The aim here is to find the pressure at which Ca2N (R-3m) has a Fermi velocity of 4.825 ×10⁵ m/s, within 0.020 ×10⁵ m/s. The calculations use PBE in SIESTA 5.4.2. The available runs cover 0, 1, 2 and 3 GPa, and nothing in between or beyond.

We start at 2 GPa, which gives 4.590 ×10⁵ m/s. This is too low. A single run can't tell us which way to move, so the next run is at 1 GPa, giving 4.695 ×10⁵ m/s. A straight line through the last two runs reaches the target at about -0.2 GPa. The nearest available setting is 0 GPa, which gives 4.825 ×10⁵ m/s. This lands within the tolerance around the target of 4.825 ×10⁵ m/s, so no further runs are needed.